Here we look for the biaxial strain in the (001) plane at which the in-plane stress of ZnCd3S4 (Pm) equals −0.57 GPa, within 0.10 GPa, based on PET-MAD-S 1.6 calculations in UPET. Runs are available only at the following settings: -1, -0.5, +0.5 and +1 %.

A first run at −1 % yields −1.06 GPa. Going to +0.5 % is the natural next step, because the value is too low and more stretching needs more tensile stress. The run at +0.5 % gives 0.52 GPa.

A straight line through the last two runs reaches the target at about −0.53 %. The nearest available setting is −0.5 %, which gives −0.52 GPa. This is close enough to −0.57 GPa, so no further runs are needed.